The task was to set the share of Te replaced by Se so that PbTe (rock salt) had a lattice parameter a of 6.297 Å, within 0.020 Å. Calculations with LAK in VASP answered it. Runs were possible only at 0, 25, 50, 75 and 100 %.

The search began at 0 %, which gave 6.696 Å. The first run had used the setting at one end of the range. Its result was too high. Only settings on one side were left. The next was 50 %. It gave 6.514 Å. Still short of the target, but in the right direction. We continued to 75 %, which gave 6.415 Å. The last step went the right way but not far enough. The next run was at 100 %. It gave 6.307 Å. That fell within the tolerance. No further run was needed.

The table below lists all runs in the order they were made.

```
share replaced (%)	a (Å)
0	6.696
50	6.514
75	6.415
100	6.307
```